The question is which biaxial strain in the (100) plane gives Si5Ge3 (Amm2) a mean nearest-neighbour distance of 2.3671 Å, allowing a deviation of 0.0020 Å. I answer it with SevenNet 0.13.0, at the SevenNet-0 level. The available settings are limited to -2, -1, 0, +1 and +2 %. No other settings can be run.

I start at +2 % and obtain 2.4074 Å. Because stretching a crystal usually moves its atoms apart, a value that is too high tells me which side to search. I choose 0 % and obtain 2.3899 Å. The linear estimate through the last two points is −2.6 %. Taking the nearest available setting, −2 %, I obtain 2.3673 Å. This meets the target of 2.3671 Å within the tolerance, so no further run is needed.